## Selecting among crystals with the zinc-blende structure a crystal with a prescribed lattice parameter a

From 14 crystals with the zinc-blende structure, a crystal is to be identified whose lattice parameter a is 5.8115 Å, within 0.0300 Å. The lattice parameter a is obtained one candidate at a time from revPBE calculations in VASP 6.6.1.

Already known for all candidates is the mean atomic mass, listed in the table below.

| candidate | mean atomic mass (u) |
|---|---|
| GaSb | 95.7 |
| InAs | 94.9 |
| AlP | 29.0 |
| GaAs | 72.3 |
| CdSe | 95.7 |
| InP | 72.9 |
| CdS | 72.2 |
| ZnS | 48.7 |
| GaP | 50.3 |
| ZnSe | 72.2 |
| HgS | 116.3 |
| MgS | 28.2 |
| BeTe | 68.3 |
| MnS | 43.5 |

The choice is guided by earlier results for crystals with the zinc-blende structure: where the mean atomic mass is higher, the lattice parameter a is mostly larger as well.

The first candidate is MnS, whose lattice parameter a comes out as 5.0127 Å. The result lies below the target. The next choice is therefore GaSb, whose mean atomic mass of 95.7 u is higher. Its result is 6.2663 Å. The last two results suggest, by a linear estimate, a mean atomic mass of about 76.8 u. InP is closest among those left, at 72.9 u. It yields 5.9996 Å. A straight line through the last two results puts the target at a mean atomic mass of about 56.8 u. Of the crystals left, GaP comes nearest, with 50.3 u. It gives 5.5397 Å. The last two results, joined by a straight line, point to a mean atomic mass of about 63.7 u. The nearest candidate left is BeTe (68.3 u), which gives 5.7076 Å. The last two results suggest, by a linear estimate, a mean atomic mass of about 79.4 u. GaAs is closest among those left, at 72.3 u. It yields 5.7927 Å. This lies within the tolerance, and the crystal is accordingly the one sought.